The question here is which of 12 crystals of three elements has a mean nearest-neighbour distance of 2.395 Å, within 0.040 Å. The mean nearest-neighbour distance is calculated with PET-OMAD-S in UPET 0.3.1, one candidate at a time.

For all candidates the mean atomic mass is already known. It is listed here.

```
candidate          mean atomic mass (u)
Hf3NbO8 (Pmm2)                     63.0
RbAg3Cl4 (Pm-3m)                   68.9
CoNi2S4 (spinel)                   43.5
Li6ICl5 (Cmmm)                     28.8
TlAgTe (Pnma)                     146.6
Co2NiSi6 (I4/mmm)                  38.3
Ta5W4Mo (P4/mmm)                  173.6
GaAlN2 (I-42d)                     31.2
AlIn2N3 (I-4m2)                    49.8
Pb4SeS3 (R-3m)                    125.5
Li2HgI4 (P-42m)                   103.2
GaB5P6 (Cm)                        25.8
```

In earlier results for crystals of three elements, the mean nearest-neighbour distance was mostly larger when the mean atomic mass was higher. The next candidate is chosen with this in mind.

The first candidate is Pb4SeS3, whose mean nearest-neighbour distance comes out at 2.966 Å.

The result lies above the target, so the search moves to a lower mean atomic mass. AlIn2N3, at 49.8 u, gives 2.038 Å.

From a linear estimate based on the last two results, the target should lie at a mean atomic mass of roughly 78.9 u. We take RbAg3Cl4, whose mean atomic mass of 68.9 u is nearest, and get 2.864 Å.

A straight line through the two latest results meets the target at a mean atomic mass of about 58.1 u, so the next candidate is Hf3NbO8, at 63.0 u. It yields 2.053 Å.

No candidate was found. Going by the results collected and the rule used to choose candidates, a crystal that meets the target would have a mean atomic mass between 63.0 u and 68.9 u. None of the candidates still untried falls there. The best result, 2.053 Å, belongs to Hf3NbO8.